For W3MoO12 (Pmm2), the aim is a volume per atom of 13.76 Å³, within 0.02 Å³, and the quantity to be varied is the biaxial strain in the (010) plane. The calculations were carried out at the PBEsol level in VASP 6.6.1. Calculations are, however, available only at -1, -0.5, 0, +0.5 and +1 %, so the answer must be drawn from these settings alone.

The calculation at 0 % returns 13.93 Å³. Because stretching a crystal usually gives it more volume, a value that is too high indicates which side of the range to explore. The next run, at -1 %, yields 13.77 Å³. As this is within the tolerance of the target, the search is complete, having required two runs in all.